Problem: 8 crystals of the Cu3Au type that contain nickel are candidates for a Fermi velocity of 2.54 ×10⁵ m/s, within 0.10 ×10⁵ m/s. We calculate them one by one with PBE in FLEUR MaX-R8.1. The geometries come from an earlier relaxation with another method, PBEsol. Each candidate's mean atomic mass is available from the start:

```
candidate	mean atomic mass (u)
NiAg3	95.58
TiNi3	55.99
AlNi3	50.77
Ni3Sb	74.46
Cd3Ni	98.98
Ni3Cu	59.91
Ni3Ge	62.18
Ni3Si	51.04
```

Earlier results for crystals of the Cu3Au type that contain nickel show mean atomic mass and Fermi velocity mostly rising together: a higher mean atomic mass, a higher Fermi velocity. The next candidate is chosen accordingly.

1. The first candidate is Ni3Cu, with a Fermi velocity of 2.80 ×10⁵ m/s.
2. This is too high, so a crystal with a lower mean atomic mass comes next: TiNi3, with a mean atomic mass of 55.99 u. It gives 2.57 ×10⁵ m/s.

This is the one looked for. It agrees with 2.54 ×10⁵ m/s within the tolerance.